A target change in volume per atom among point defects in crystals that contain oxygen

Which of 14 point defects in crystals that contain oxygen has a change in volume per atom of 26.49 %, within 0.30 %? We calculate the change in volume per atom one candidate at a time with PBEsol in VASP. For each candidate, the distance to the site's neighbours from earlier calculations is listed here.

| candidate | crystal structure | defect | mean distance to neighbours (Å) |
|---|---|---|---|
| HfO2 | P4_2/nmc | Rh-doped, cell of 24 atoms | 1.97 |
| Sr2TiO4 | I4/mmm | 12.5% Se | 2.96 |
| Zr4HfO10 | I4/mmm | 12.5% Y | 2.27 |
| MgZnSi2O6 | R3 | Sb-doped, cell of 40 atoms | 2.31 |
| K3BiO3 | P2_13 | Cd-doped, cell of 28 atoms | 2.08 |
| SnSO | P2_13 | Zr-doped, cell of 24 atoms | 2.07 |
| Cu2O | P4_2/nnm | P-doped, +0.8% biaxial strain in the (001) plane, cell of 24 atoms | 2.13 |
| K2CdSe2O6 | R-3m | 25% Sr | 2.87 |
| GaInCu2O4 | P-3m1 | Sn-doped, cell of 32 atoms | 2.16 |
| MgZnCdO3 | Cm | Fe-doped, cell of 36 atoms | 1.92 |
| SrHfO3 | Cmcm | 4.17% N | 2.12 |
| SrSnO3 | Imma | Bi-doped, cell of 30 atoms | 2.17 |
| LuNbSi2O8 | I-4m2 | B-doped, cell of 36 atoms | 1.51 |
| ScAlIn2O6 | R3 | 25% Zn | 2.15 |

We choose candidates with one rule in mind: in earlier results for point defects in crystals that contain oxygen, those with a larger distance to the site's neighbours mostly had a larger change in volume per atom.

For ScAlIn2O6 with 25% Zn, the first crystal calculated, the change in volume per atom is -1.79 %.

The result is below the target, which points to a crystal with a larger distance to the site's neighbours. For Sr2TiO4 with 12.5% Se, with a distance to the site's neighbours of 2.96 Å, the value obtained is 26.40 %.

That matches the target within the tolerance. This crystal is the one we were looking for.